The question was at which strain along [001] under uniaxial stress the mean nearest-neighbour distance of Rh (fcc) would reach 2.6597 Å, within 0.0020 Å. Calculations with HISS in the unnamed plane-wave code were used to answer it. Calculations could be performed at -3, -2, -1 and 0 %, and at these settings alone.

The search began at 0 %, where the value came out at 2.6643 Å. So far the result had been too high. It is known that stretching a crystal usually moves its atoms apart. The search therefore moved to -2 %, and this gave 2.6463 Å. The target was bracketed by the runs at -2 % and 0 %. A run at -1 %, which lay between them, gave 2.6550 Å. No setting met the tolerance. The target of 2.6597 Å fell between the results for the adjacent settings -1 % and 0 %, of which 0 % came closer with 2.6643 Å. Linear interpolation placed the target at about -0.5 %.